We want the biaxial strain in the (001) plane that brings the strain normal to the plane of Ge2Sn2TeSe3 (Pm) to 0.398 %. A deviation of up to 0.070 % is accepted. The runs use rev-vdW-DF2, in Quantum ESPRESSO. We can only run the calculations at -1.5, -0.75, +0.75 and +1.5 %.

To begin, we take +1.5 %. This yields -0.686 %. The current value is too low. It is known that a crystal that is stretched in a plane usually gets thinner across it. This points towards +0.75 %, which gives -0.365 %. A straight line through the last two runs reaches the target at about -1.03 %. The nearest setting available is -0.75 %. It gives 0.368 %. That is close enough to 0.398 %. The search stops after three runs.